The task is to find the strain along [001] under uniaxial stress at which NbAlCoRu (P4mm) has a density of 8.22 g/cm³. A result within 0.01 g/cm³ counts. We use PBE in Quantum ESPRESSO. Runs are possible at -1, 0, +1 and +2 %, and at no other setting.

We start at 0 %. The result is 8.28 g/cm³.
So far the value is too high. Since stretching a crystal usually lowers its density, the search moves to +2 %. That run gives 8.22 g/cm³.
That is within the tolerance, so the search ends.